We want to know at what pressure the longitudinal speed of sound of ScB2 (P6/mmm) comes to 11.455 km/s, give or take 0.050 km/s. To find out, we run PBEsol in VASP. Calculations are limited to this set: 0, 5, 10, 15 and 20 GPa.

The first setting is 0 GPa, which gives 11.216 km/s. The first run used the setting at one end of the range, and its result was too low. That leaves only the settings on one side, so the next run uses 5 GPa, which gives 11.479 km/s.

That falls within the tolerance, so the search is finished. For the record, interpolation between runs gives about 4.54 GPa for exactly 11.455 km/s.